## Candidate crystals that contain barium for a prescribed formation energy

Among 17 crystals that contain barium, the aim is to find one with a formation energy of -0.7253 eV/atom, within 0.1000 eV/atom. The formation energy is calculated with SevenNet-l3i5 in SevenNet, one candidate at a time.

The starting point is the volume per atom of each candidate, taken from earlier calculations. The table lists them.

\begin{tabular}{lr}
\hline
candidate & volume per atom (Å³) \\
\hline
BaCuRuAs2 (I-4m2) & 21.150 \\
Ba2HfGeO6 (P4/mmm) & 13.775 \\
Ba4ZrHf3O12 (Im-3m) & 14.990 \\
BaSrHgAs2 (P3m1) & 31.696 \\
BaZrAl2O6 (I-42m) & 11.040 \\
Ba2ZrSnO6 (Fm-3m) & 15.002 \\
Ba2TiPbO6 (Fm-3m) & 14.739 \\
BaSeO4 (F-43m) & 18.881 \\
Ba2SrHf4PbO12 (I4/mmm) & 14.563 \\
BaFe2S3 (Cmcm) & 20.251 \\
Ba3Na3Bi2P (P-6) & 34.667 \\
Ba2YNbO6 (Fm-3m) & 15.702 \\
BaSrZr2O6 (Pmm2) & 15.136 \\
Ba2SrTi3O9 (Amm2) & 13.141 \\
Ba2VBiN4 (P4mm) & 18.247 \\
BaSrIN (R3m) & 30.291 \\
Ba2Sc2As2C (P-6m2) & 26.878 \\
\hline
\end{tabular}

In crystals that contain barium, the formation energy has mostly increased with the volume per atom in earlier results. The search relies on this tendency when choosing candidates. The calculation begins with BaSrZr2O6 and yields -3.2132 eV/atom. This result is too low. A crystal with a larger volume per atom is taken next. This is BaSrIN, with a volume per atom of 30.291 Å³, and it gives -1.1219 eV/atom. A linear estimate from the last two results places the target near a volume per atom of 33.165 Å³. The closest remaining candidate is BaSrHgAs2, at 31.696 Å³. Its result is -0.8208 eV/atom. This crystal meets the target of -0.7253 eV/atom within the tolerance. Three runs were needed in total.